A target density sought across crystals that contain oxygen

The question considered is which of 13 crystals that contain oxygen reaches a density of 5.449 g/cm³, with a tolerance of 0.200 g/cm³. The density is computed candidate by candidate, with PBEsol in GPAW. The mean atomic mass, known for all candidates, is given in the table below.

| candidate | structure | mean atomic mass (u) |
|---|---|---|
| ZrHf2GeO8 | P2/m | 54 |
| BaHgO2 | P3_121 | 92 |
| BaTiSi3O9 | P-6c2 | 30 |
| ZrHfPb2O6 | Fm-3m | 78 |
| In2O | Pn-3m | 82 |
| SrSbNO2 | I4/mcm | 51 |
| AlAgO2 | Pna2_1 | 42 |
| Sr2TiMnO6 | P4/mmm | 37 |
| ZrPb3O5 | I4/mcm | 88 |
| ZrGeO4 | I-4m2 | 38 |
| CaMgSO | R3m | 28 |
| WO3 | R-3c | 58 |
| Sr2ZrHfO6 | P4/mcc | 54 |

The choice of candidate is guided by earlier results for crystals that contain oxygen: where the mean atomic mass is higher, the density is mostly higher as well.

The search starts with Sr2ZrHfO6, which gives 6.592 g/cm³. The value is above the target. Next comes a crystal with a lower mean atomic mass: ZrGeO4, at 38 u. Its result is 5.082 g/cm³. On a straight line through the last two points, the target corresponds to a mean atomic mass of approximately 42 u. The nearest remaining crystal, AlAgO2 (42 u), gives 5.471 g/cm³. The result is close enough to 5.449 g/cm³, so this is the crystal that was looked for. The search took three runs.